The task is to find, among 11 crystals that contain cadmium, one whose longitudinal speed of sound equals 3.332 km/s to within 0.100 km/s. Candidates are calculated one after another with SevenNet-0, using SevenNet 0.13.0. The following table gives the volume per atom for every candidate, taken from earlier calculations.

\begin{tabular}{lr}
\hline
candidate & volume per atom (Å³) \\
\hline
Mg2ZnCd3S6 (P2/m) & 19.8 \\
MgCd4HgSe3S3 (Cm) & 27.7 \\
Ba3V2CdO9 (P-3m1) & 14.0 \\
Zn3Cd6HgTe8Se2 (C2) & 33.0 \\
CsCdBr3 (cubic perovskite) & 35.4 \\
MgZn3Cd2O6 (Cm) & 13.8 \\
Li6Ga5Cd (P3m1) & 15.9 \\
MgZnCdO3 (Cm) & 13.7 \\
MgZn2Cd2O5 (Cm) & 14.1 \\
MgZn2CdS4 (Cm) & 22.4 \\
Mg3CdH6F2 (Amm2) & 11.4 \\
\hline
\end{tabular}

Previous results for crystals that contain cadmium reveal that the volume per atom and the longitudinal speed of sound tend to move in opposite directions, those with a larger volume per atom mostly having a lower longitudinal speed of sound. This helps to narrow the search.

The first candidate is MgZn2Cd2O5, whose longitudinal speed of sound comes out as 5.254 km/s.

Since the value is too high, the next candidate should have a larger volume per atom. Zn3Cd6HgTe8Se2, with 33.0 Å³, gives 2.978 km/s.

A linear estimate from the last two results gives a volume per atom of about 30.1 Å³. MgCd4HgSe3S3 is nearest among those left. Its volume per atom is 27.7 Å³, and it gives 3.620 km/s.

The search ends without a candidate to propose. Its guiding rule and the values computed so far narrow the volume per atom of the desired crystal to the range from 27.7 Å³ to 33.0 Å³, and no candidate left untried falls inside it. Of the crystals examined, MgCd4HgSe3S3 came closest, at 3.620 km/s.